Goal: among 11 crystals of space group C2, find one with a maximum zone-centre phonon frequency without LO shift of 1010 cm⁻¹ (tolerance 9 cm⁻¹). Each candidate is calculated separately in LAMMPS 22 Jul 2025 at the rigid-ion Morse level. Known mean atomic masses of the candidates:

| candidate | mean atomic mass (u) |
|---|---|
| ZnGe3O7 | 35.93 |
| SiSn3O8 | 42.68 |
| Zr6TiGeO16 | 38.49 |
| MgSi2GeO7 | 24.10 |
| ZrTiGe4O12 | 34.53 |
| CaZn2O3 | 36.47 |
| Si3GeO8 | 23.74 |
| TiSiO4 | 23.32 |
| ZrSi4GeO12 | 26.01 |
| ZnSi2GeO7 | 27.83 |
| MgGe3O7 | 32.20 |

Choice of candidate uses a trend from earlier results: among crystals of space group C2, those with a higher mean atomic mass mostly have a lower maximum zone-centre phonon frequency without LO shift.

The first calculation, for Si3GeO8, gives 1083 cm⁻¹. The result is above target. Next comes ZnSi2GeO7, whose mean atomic mass is higher at 27.83 u, and it gives 978 cm⁻¹. On a linear estimate, the required mean atomic mass is about 26.58 u. The nearest remaining crystal, ZrSi4GeO12 with 26.01 u, gives 1061 cm⁻¹. Search ends without a match. From the results so far and the rule guiding the search, the wanted crystal should have a mean atomic mass between 26.01 u and 27.83 u, but none of the untried candidates falls in that range. Closest result: ZnSi2GeO7, with 978 cm⁻¹. Total: three runs.